The question was at which biaxial strain in the (001) plane the volume per atom of Sr2NiMoO6 (Fm-3m) would reach 12.9 Å³, within 0.1 Å³. Calculations with PET-OMat-S in UPET were used to answer it. Only the settings -2, -1, 0, +1 and +2 % were open to calculation.

Starting at +1 %, the calculation gave 12.7 Å³. The current result was too low. As stretching a crystal usually gives it more volume, the setting was moved to +2 %, where the value came out at 12.9 Å³. The result was therefore close enough to the target of 12.9 Å³, and no further runs were made.